Find, among 10 films that contain chlorine, one with an electron affinity of 2.9 eV within 0.1 eV. Each candidate is calculated in turn with PBEsol in GPAW. Structures: relaxed with PBE before the calculations reported here.

From earlier calculations, the candidates have the following values of band gap.

```
candidate	crystal structure	film	band gap (eV)
Cd2P3Cl(001)	C2/c	11.3 Å	0.19
Rb2TiCl6(111)	Fm-3m	17.7 Å	2.18
TlCl(001)	rock salt	9.8 Å	2.73
Li4ICl3(10-10)	–	14 Å, I at the surface	3.38
LiCl(10-10)	–	14 Å, Cl at the surface	5.67
CuCl(10-10)	wurtzite	6.6 Å	1.02
BaCl2(110)	fluorite	15.5 Å	4.76
CsRbPtCl6(110)	F-43m	14.7 Å	1.80
KCl(110)	CsCl type	13.6 Å	4.21
LiAg3Cl4(100)	C2/m	6.4 Å	1.94
```

Earlier results for films that contain chlorine show that a larger band gap mostly goes with a smaller electron affinity. This guides the choice. The search begins with CsRbPtCl6(110), giving 5.0 eV. The result is above the target, so we move to a larger band gap and take BaCl2(110), at 4.76 eV. Result: 1.4 eV. The last two results, on a straight line, meet the target at a band gap of about 3.53 eV. Nearest among those left: Li4ICl3(10-10), 3.38 eV, giving 2.3 eV. A straight line through the last two results puts the target at a band gap of about 2.46 eV. Of the crystals left, TlCl(001) comes nearest (2.73 eV), and it gives 2.9 eV. So TlCl(001) is the crystal sought: 2.9 eV, found after four runs.